We look for a density of 11.4 g/cm³, to within 0.3 g/cm³, among 12 crystals of three elements, calculating the candidates one by one with TPSS in VASP.

For every candidate we already know the mean atomic mass, given in the following table.

```
candidate     structure  mean atomic mass (u)
InWO4              Cmmm                    60
HfMoN2            P-3m1                    76
LiZnAs     half-Heusler                    49
Mg2SeS             P3m1                    40
AlGaRu2         Heusler                    75
CaZn3O4           I-42m                    38
ZnSnN2             R-3m                    53
Na2SnCl6          Fm-3m                    42
Ge3SeS2          I4/mmm                    60
HgPb4S5           I-4m2                   119
Mg6SiGe2           Immm                    35
Al2GaN3            P3m1                    28
```

Within crystals of three elements, earlier results show the mean atomic masses and densities mostly rising together, with a higher mean atomic mass usually meaning a higher density. This is what guides our choice.

For the first candidate, ZnSnN2, the calculation gives 7.7 g/cm³.

Too low, so we move to a higher mean atomic mass and try HfMoN2 (76 u). Its result is 11.5 g/cm³.

This crystal meets the target of 11.4 g/cm³ within the tolerance, which ends the search after two runs.